Question: at which strain along [11-20] under uniaxial stress does the minimum direct gap of LiGaO2 (R-3m) reach 4.92 eV, within 0.01 eV? We answer it with calculations using r2SCAN in VASP 6.6.1. The available settings are -1.2, 0, +1.2 and +2.4 %. There are no runs at any other setting.

We start at −1.2 %. That gives 5.02 eV.

Too high at an extreme setting means the search can only move one way. The next run uses +1.2 % and returns 4.92 eV.

Inside the tolerance. The search finishes after two runs.